The aim is to find the pressure that gives LuAuSn (half-Heusler) a lattice parameter a of 6.543 Å, to within 0.003 Å. We run calculations with r2SCAN in GPAW 26.7.0 to find it. Only the following settings are possible for the runs: 0, 1, 2 and 3 GPa.

The first run is at 0 GPa. It gives 6.607 Å. The value so far is too high. We know that pressure usually shortens the lattice parameters. So the next run used 2 GPa. It gave 6.563 Å. The last two runs give a linear estimate of about 2.9 GPa. The nearest available setting is 3 GPa. It gives 6.543 Å. That is close enough to the target of 6.543 Å. The search stops here.